### Crystals of space group P3m1: identification of a crystal with a specified effective electron mass

One candidate at a time, PBEsol calculations in VASP 6.6.1 are used to find which of 12 crystals of space group P3m1 reaches an effective electron mass of 1.19 mₑ, to within 0.04 mₑ. Earlier calculations give the minimum direct gap of all candidates. They are collected in the following table.

```
candidate    minimum direct gap (eV)
Mg4TeSe2S                      1.369
CaMg2AsP                       1.960
BePbS2                         0.795
MgZn5Te3Se3                    0.588
LaYGa2O6                       1.440
YAlP2                          1.519
Al7BN8                         4.041
Y3ScO6                         4.138
HgPbSe2                        0.550
Ti3GeO8                        3.512
MgCd2HgS4                      0.749
ZnCdPbSe3                      1.334
```

Among crystals of space group P3m1, earlier results indicate that a larger minimum direct gap mostly goes with a larger effective electron mass. The choice of candidates was guided by this.

For Mg4TeSe2S, taken first, the effective electron mass is found to be 0.22 mₑ. To raise the value, Y3ScO6 is calculated (minimum direct gap 4.138 eV, larger): 1.19 mₑ. With this result the search ends, since this crystal is the one being looked for.